Calculations with PBEsol in Quantum ESPRESSO are used to find the thickness of a film with (110) faces that brings the minimum direct gap of SrC2 (I4/mmm) to 2.55 eV, within 0.04 eV. All structures come from an earlier relaxation with r2SCAN. Calculations are available only at the following settings: 5.8, 8.7, 11.6 and 14.6 Å.

The search begins at 14.6 Å, with a result of 1.84 eV.

A value that is too low at an extreme setting leaves one direction open. The search moves to 8.7 Å, which gives 2.13 eV.

Still short of the target, the next run goes further, to 5.8 Å, and yields 2.55 eV.

This is within the tolerance, which ends the search after three runs.